To find the biaxial strain in the (001) plane that brings the density of WMoO5 (Amm2) to 6.26 g/cm³ (within 0.02 g/cm³), a series of r2SCAN calculations was run in VASP. Only the following settings can be checked: 0, +1.2, +2.4 and +3.6 %.

At 0 %, the starting point, the result is 6.48 g/cm³.

So far the value is too high, and stretching a crystal usually lowers its density. On that basis +1.2 % is next. Outcome: 6.36 g/cm³.

Drawing a straight line through the last two results puts the target near +2.2 %. At +2.4 %, the nearest setting available, the result is 6.25 g/cm³.

This lies within tolerance of the target of 6.26 g/cm³, and the search ends after three runs.